The aim was to find the biaxial strain in the (0001) plane at which the minimum direct gap of SiSn (P6_3mc) reached 1.022 eV within 0.020 eV. This was determined from DSH calculations in the unnamed code. Structural relaxation had been carried out beforehand with HSE06, and those structures were used without change. The grid of settings comprised -1.5, -1, -0.5 and 0 % only.

At 0 %, the initial calculation yielded 0.913 eV. Since the result from the extreme setting used first was too low, all remaining candidates lay on one side of it. The run with -1 % followed and yielded 1.076 eV. A linear estimate from the last two runs placed the target near -0.67 %, so the next run was made at -0.5 %, the closest available setting. It gave 0.992 eV. No setting met the tolerance. The target of 1.022 eV lay between the results for -1 % and -0.5 %, which are neighbouring settings, but neither result was close enough. The closer one was -0.5 %, with 0.992 eV. Linear interpolation between the two results placed the target at about -0.68 %.